The search covers 11 crystals of space group Fd-3m for a band gap of 5.519 eV ± 0.200 eV. Each candidate is calculated separately with HSEsol in VASP. Structural relaxation was done separately, with r2SCAN, before these runs. Candidates and their mean atomic mass, known beforehand:

```
candidate	mean atomic mass (u)
La2AsN	92
Sc2Si2O7	23
SiSe2	62
TiS2	37
La2Hf2O7	68
V2Si2O7	25
GeO2	35
HfS2	81
SnO2	50
Al2Si2O7	20
La2Ti2O7	44
```

Among crystals of space group Fd-3m, a higher mean atomic mass has mostly gone with a smaller band gap in earlier results. The search uses this to choose candidates.

1. The first candidate is HfS2, with a band gap of 1.291 eV.
2. To raise the value, TiS2 (mean atomic mass 37 u, so lower) is tried: 0.164 eV.
3. For TiS2, the result departs from the target despite its mean atomic mass. The search goes on. Al2Si2O7 follows, chosen for its lower mean atomic mass of 20 u. Result: 5.400 eV.

That meets the target within the tolerance. This crystal is the one sought, and the search ends here.